Here the question is which of 12 crystals of space group P-4m2 has a density of states near the Fermi level of 0.39 states/eV per atom, within 0.02 states/eV per atom. To answer it, I calculate the density of states near the Fermi level with PBEsol in the unnamed code, one crystal at a time.

Earlier calculations give the volume per atom of each candidate, listed in the table below.

| candidate | volume per atom (Å³) |
|---|---|
| W7Mo | 15.888 |
| V3Fe3Co2 | 11.361 |
| Ta2AgSb3 | 20.345 |
| Hf2AgSb3 | 22.081 |
| Fe2Co3Ni3 | 10.589 |
| TaW7 | 16.146 |
| Mn2Co3Ni3 | 10.459 |
| Fe3C2F | 8.604 |
| Al2W5Mo | 15.145 |
| Si2GeC | 14.876 |
| La2GaNiSb4 | 24.321 |
| In2Au2SnSb | 24.384 |

Earlier results for crystals of space group P-4m2 show that those with a larger volume per atom mostly have a lower density of states near the Fermi level. I use this to guide my choice.

1. I begin the search with Hf2AgSb3 and obtain a density of states near the Fermi level of 0.49 states/eV per atom.
2. The result lies above the target. Next I take La2GaNiSb4, with a larger volume per atom of 24.321 Å³, and obtain 0.37 states/eV per atom.

So this is the crystal the search was after, and I stop here.